The aim is to identify which of 8 crystals of two elements has a refractive index at 589 nm with excitons of 2.665, within 0.020. The refractive index at 589 nm with excitons is calculated for one candidate at a time, using HSE06+BSE in VASP. Prior to these calculations, all structures were relaxed with r2SCAN+rVV10. The table below lists the previously calculated energy of the first bright exciton for each of the candidates.

| candidate | first bright exciton (eV) |
|---|---|
| BS (R-3m) | 3.798 |
| MoO3 (P2_1/m) | 2.947 |
| BN (P6_3/mmc) | 5.225 |
| BN (zinc blende) | 9.977 |
| BN (R3m) | 5.184 |
| BN (wurtzite) | 9.391 |
| AlS (R-3m) | 2.847 |
| MoO3 (Pnma) | 2.981 |

Among crystals of two elements, a higher energy of the first bright exciton has mostly been found together with a lower refractive index at 589 nm with excitons in earlier results, and the search is directed accordingly.

The first calculation is carried out for MoO3 (P2_1/m) and yields a refractive index at 589 nm with excitons of 2.489.

Being below the target, this result points to a crystal with a lower energy of the first bright exciton. AlS, whose energy of the first bright exciton is 2.847 eV, gives 2.672.

This crystal is therefore the one sought, and the search ends after two runs.